For Si4GeSnO12 (C2), we want a volume per atom of 13.621 Å³ (within 0.030 Å³) and ask which biaxial strain in the (001) plane gives it. Calculations with SevenNet-l3i5 in SevenNet were used to find out. Our choice was restricted to the settings we could actually run, which were -2.4, -1.6, -0.8 and 0 %.

The run at 0 % comes out at 14.162 Å³.
Our current value is too high. From physics we expect that stretching a crystal usually gives it more volume. Following that, we chose -0.8 %, and it gave 13.983 Å³.
Following a straight line through the two latest points, the target should be at roughly -2.42 %. At -2.4 %, the closest setting available, we get 13.628 Å³.
With 13.628 Å³ at -2.4 %, the target is met. Altogether this took three runs.